Task for MgCdSn2O6 (R3): tune the pressure until the mean nearest-neighbour distance hits 2.03 Å, within 0.01 Å. All runs use SevenNet-l3i5 in SevenNet 0.13.0. The only settings we can calculate are 0, 4, 8 and 16 GPa.

At 0 GPa the calculation returns 2.09 Å. The current value is too high. Because pressure usually brings the atoms closer together, the search continues with 8 GPa and gets 2.06 Å. From the last two runs a straight line gives roughly 16.0 GPa. We take 16 GPa as the nearest setting. Result: 2.03 Å. The result falls within the tolerance, and the search ends.